**The pressure at which Na2MgC2O6 (R-3) attains a prescribed static permittivity**

We determine the pressure for which the static permittivity of Na2MgC2O6 (R-3) comes to 5.59, within 0.06, by a sequence of calculations with r2SCAN in the unnamed code. At settings other than 0, 2.5, 5 and 7.5 GPa, no runs could be done.

The calculation at 0 GPa serves as a starting point and gives 6.72. At the outermost setting the first result exceeds the target. The remaining candidates all lie on one side of it, so 5 GPa follows, with the result 5.83. A straight line through the last two runs reaches the target at about 6.3 GPa. The nearest available setting is 7.5 GPa, which gives 5.57. The deviation from the target is now within the tolerance, and the search is concluded.

Each of the runs discussed above appears in the table below, in order of execution.

```
pressure (GPa)	static relative permittivity
0	6.72
5	5.83
7.5	5.57
```